### Screening crystals of space group P3m1 that contain sulfur by formation energy

The task is to identify which of 13 crystals of space group P3m1 that contain sulfur has a formation energy within 0.0200 eV/atom of -0.2958 eV/atom, calculating the formation energy with PET-OMAD-S in UPET for one candidate at a time.

The mean atomic mass of each candidate is already known and listed below.

```
candidate,mean atomic mass (u)
CdHgTeS,118.16
Zn2Hg2SeS3,88.39
Zn2CdHgSe2S2,83.23
Cd8SeS7,75.17
Zn2BeSeS2,47.14
CdHgS2,94.28
MgZn3S4,43.59
MgCd3Te2S2,85.11
Zn8SeS7,51.65
MgCd5SeS5,68.80
BeCd2SeS2,62.82
Hg8SeS7,119.26
Cd6Te3Se2S,103.94
```

Earlier results for crystals of space group P3m1 that contain sulfur show that those with a higher mean atomic mass mostly have a higher formation energy. This guides the choice of candidates. For MgCd3Te2S2, the first candidate, the formation energy comes out at -0.6468 eV/atom. Since the value is below the target, the next candidate has a higher mean atomic mass: Hg8SeS7 at 119.26 u, giving -0.1873 eV/atom. From a straight line through the last two points, the target lies at a mean atomic mass of about 111.20 u, so CdHgTeS, the nearest remaining candidate at 118.16 u, is next and gives -0.3051 eV/atom. This is the crystal the search was looking for.